**Identification of a crystal with a prescribed maximum zone-centre phonon frequency without LO shift among crystals that contain lead**

Among 11 crystals that contain lead, a crystal with a maximum zone-centre phonon frequency without LO shift of 152.7 cm⁻¹ within 20.0 cm⁻¹ is sought. The candidates are calculated one after another with PBEsol in VASP. For all candidates the mean atomic mass is available beforehand, as given below.

```
candidate           mean atomic mass (u)
SnPb (Pmma)                       162.95
Sr2NbPbO6 (P4/mmm)                 57.13
CdPb3Te4 (R-3m)                   155.55
YPb2 (P6/mmm)                     167.77
SnPbSe2 (P4/nmm)                  120.96
Hg2PbSeS2 (I-4m2)                 125.25
Sn2PbS3 (P-3m1)                    90.13
Sc3PbB (Pm-3m)                     70.58
ZnPbTe2 (P-4m2)                   131.94
Pb2TeSe (P3m1)                    155.24
BaPb (Cmcm)                       172.26
```

For crystals that contain lead, it is known from earlier results that the maximum zone-centre phonon frequency without LO shift is mostly lower where the mean atomic mass is higher. This relation served as a guide in the search.

1. The first crystal examined is Sc3PbB, and its maximum zone-centre phonon frequency without LO shift is 478.7 cm⁻¹.
2. This result is too high, so a crystal with a higher mean atomic mass is taken next: ZnPbTe2, with a mean atomic mass of 131.94 u. It gives 158.2 cm⁻¹.

This crystal meets the target within the tolerance and is thus the one being looked for.